**Finding the pressure that gives ScTaGe2O6 (Fm-3m) the required volume per atom**

We want the pressure at which ScTaGe2O6 (Fm-3m) has a volume per atom of 12.45 Å³, to within 0.05 Å³. The runs below use PW91 in GPAW 26.7.0. Keep in mind that the calculations are available at 0, 4, 8, 12 and 16 GPa and at no other settings.

At 16 GPa, the result is 12.00 Å³. The current value is too low, and pressure lowers the volume per atom. This points to 12 GPa as the next setting. The run gives 12.21 Å³. The last two runs suggest, by a straight line, a setting of about 7.4 GPa. At 8 GPa, the closest available, the result is 12.45 Å³. This is acceptably close to the target of 12.45 Å³, so the search is complete.